Finding the biaxial strain in the (001) plane that gives ZrCd2 (I4/mmm) a chosen minimum optical phonon frequency

For ZrCd2 (I4/mmm) we are looking for the biaxial strain in the (001) plane that gives a minimum optical phonon frequency of 98.15 cm⁻¹, with a tolerance of 0.50 cm⁻¹. The calculations use PBEsol in GPAW 26.7.0. The settings we can run are -3, -1.5, 0, +1.5 and +3 %, and those are the only ones available to us.

The first run is at 0 %, and it gives 94.44 cm⁻¹.

The value is below the target, and one point doesn't show us the direction. A second run at -3 % gives 87.99 cm⁻¹.

From the last two runs, a linear estimate says about +1.7 %. We go to +1.5 %, as close as we can get, and the result is 96.47 cm⁻¹.

If we draw a straight line through the last two points, it hits the target near +2.4 %. So we run at +3 %, the closest available setting, and get 97.94 cm⁻¹.

That is within the tolerance, and the search stops after four runs.